Target: a minimum direct gap of 1.63 eV for MoTe2 (P6_3/mmc), within 0.01 eV. Setting: number of layers. Method: HSE06@PBE in GPAW. Structure relaxation was done separately, with rev-vdW-DF2, ahead of the calculations reported here. Runs can be done only at 1, 2, 3 and 4 layers, and at no other settings.

The search opens with a run at 3 layers. The result is 1.51 eV. This is too low, and the right direction is not yet known. At 2 layers, the second run gives 1.54 eV. That moved in the right direction, though not far enough. Going on to 1 layer gives 1.63 eV. That falls within tolerance, which finishes the search in three runs.

Below is a summary of all runs, in the same order in which they were carried out.

| layers | minimum direct gap (eV) |
|---|---|
| 3 | 1.51 |
| 2 | 1.54 |
| 1 | 1.63 |